**Screening of films that contain oxygen for a given ionisation energy**

From a set of 12 films that contain oxygen, a crystal with an ionisation energy of 6.81 eV, within 0.10 eV, is to be found. For this, PBEsol calculations in the unnamed plane-wave code are carried out on one candidate after another. For each candidate, the mean nearest-neighbour distance has already been calculated. The values are as follows.

```
candidate          crystal structure                     film  mean nearest-neighbour distance (Å)
TiO2(101)                   P4_2/mnm                    9.9 Å                                 1.84
Al3GaO6(11-20)                   R-3                    7.3 Å                                 1.78
In2O3(0001)                     R-3c                    9.7 Å                                 2.08
ZnGeO3(001)                     Pnma                   10.0 Å                                 1.90
KSbO3(10-11)                     R-3                    4.5 Å                                 2.07
Mg2Zn3CdO6(10-10)               P31m                    9.9 Å                                 1.94
TeO2(101)                   P4_12_12                   12.2 Å                                 1.91
YAlO3(11-20)                    R-3c                    5.3 Å                                 1.91
BaSrCu2O3(100)                     –  13 Å, Sr at the surface                                 1.96
BaRu2O6(11-20)                 P-31m                    5.3 Å                                 1.89
ThHfSi2O8(100)                 I-4m2                    3.4 Å                                 1.72
LaZnPO(101)                   P4/nmm                    3.6 Å                                 2.27
```

Earlier results for films that contain oxygen show that those with a larger mean nearest-neighbour distance mostly have a lower ionisation energy. This guides the choice of candidates.

For Mg2Zn3CdO6(10-10), the first candidate, the result is 5.78 eV.

This is below the target, so a crystal with a smaller mean nearest-neighbour distance is taken next. The choice is TiO2(101), whose mean nearest-neighbour distance is 1.84 Å, and it gives 6.75 eV.

This satisfies the tolerance, so the crystal is the one sought. The search required two runs in total.